**Searching crystals of space group R3m for a wanted maximum zone-centre phonon frequency without LO shift**

Target: a maximum zone-centre phonon frequency without LO shift of 379.18 cm⁻¹, within 10.00 cm⁻¹, among 9 crystals of space group R3m. Each candidate is calculated separately with PET-MAD-S 1.6+D3(BJ) in UPET.

Earlier calculations give the bulk modulus of every candidate, listed below.

```
candidate   bulk modulus (GPa)
AlGa4As5                 66.75
Cd7Se3S4                 57.26
Al2GaIn2P5               75.21
Zn2Cd3Te5                43.03
BeCdSeS                  65.88
Al3GaSbAs3               63.91
Zn2CdHgS4                66.55
In6BAs7                  60.07
ZnHgSeS                  58.76
```

For crystals of space group R3m, previous results show the maximum zone-centre phonon frequency without LO shift is mostly higher where the bulk modulus is higher. We use this to pick the next candidate. Zn2CdHgS4 goes first and comes out at 339.17 cm⁻¹. Too low. Going to a higher bulk modulus, I picked AlGa4As5 (66.75 GPa), which gives 380.99 cm⁻¹. This result fits, so this crystal is the answer and the search ends.